## Which of the crystals of space group Fm-3m reaches the wanted net spin moment per atom

Which of 8 crystals of space group Fm-3m has a net spin moment per atom of 1.672 μB, within 0.050 μB? The candidates were calculated one at a time with MS2 in GPAW 26.7.0 to answer this. The calculations start from structures that had already been relaxed with PBEsol. For each candidate, the density of states near the Fermi level is already known from previous calculations and is shown below.

| candidate | DOS within 0.2 eV of the Fermi level (states/eV per atom) |
|---|---|
| GaFe3 | 0.954 |
| Cs2MnTlF6 | 0.343 |
| Cs2MnTlCl6 | 0.216 |
| K2MoCl6 | 0.580 |
| Fe3Si | 0.671 |
| Cs2MnTlH6 | 0.128 |
| ZrFeF6 | 0.786 |
| Fe3Sn | 0.853 |

Among crystals of space group Fm-3m, a higher density of states near the Fermi level has mostly gone along with a larger net spin moment per atom in earlier results, which served as a guide in this search.

The first calculation, for Cs2MnTlF6, gives a net spin moment per atom of 0.400 μB. The value is too low, which points to a crystal with a higher density of states near the Fermi level, and GaFe3, whose density of states near the Fermi level is 0.954 states/eV per atom, yields 1.643 μB. This is the crystal the search was looking for, so no further candidates were examined.